## Selecting from crystals that contain potassium by formation energy

r2SCAN calculations in the unnamed plane-wave code, one candidate at a time, are used to find which of 11 crystals that contain potassium reaches a formation energy of -1.117 eV/atom within 0.100 eV/atom. Each candidate's mean nearest-neighbour distance, taken from earlier calculations, is listed in the table.

```json
[
  {"candidate": "KScZr2O6", "structure": "Pmm2", "mean nearest-neighbour distance (Å)": 2.092},
  {"candidate": "K3Na2Br5", "structure": "I4/mmm", "mean nearest-neighbour distance (Å)": 3.122},
  {"candidate": "KNaTa2Se6", "structure": "P4/mmm", "mean nearest-neighbour distance (Å)": 2.741},
  {"candidate": "K4CdAs2", "structure": "R-3m", "mean nearest-neighbour distance (Å)": 2.994},
  {"candidate": "KTi2FeO6", "structure": "P4/mmm", "mean nearest-neighbour distance (Å)": 2.054},
  {"candidate": "K2LiSbI6", "structure": "Fm-3m", "mean nearest-neighbour distance (Å)": 3.203},
  {"candidate": "K2TiF6", "structure": "P-3m1", "mean nearest-neighbour distance (Å)": 2.076},
  {"candidate": "K4PCl", "structure": "R-3m", "mean nearest-neighbour distance (Å)": 3.201},
  {"candidate": "K2GaInS4", "structure": "I-4", "mean nearest-neighbour distance (Å)": 2.525},
  {"candidate": "KBi2", "structure": "cubic Laves", "mean nearest-neighbour distance (Å)": 3.567},
  {"candidate": "KLaTi2O6", "structure": "Amm2", "mean nearest-neighbour distance (Å)": 2.082}
]
```

Earlier results for crystals that contain potassium show that a larger mean nearest-neighbour distance mostly goes with a higher formation energy, which guides the choice.

We start with K2TiF6, whose formation energy comes out as -3.535 eV/atom.

To raise the result, the next candidate has a larger mean nearest-neighbour distance: K2LiSbI6 at 3.203 Å, yielding -1.183 eV/atom.

This crystal is the one sought, and the search ends.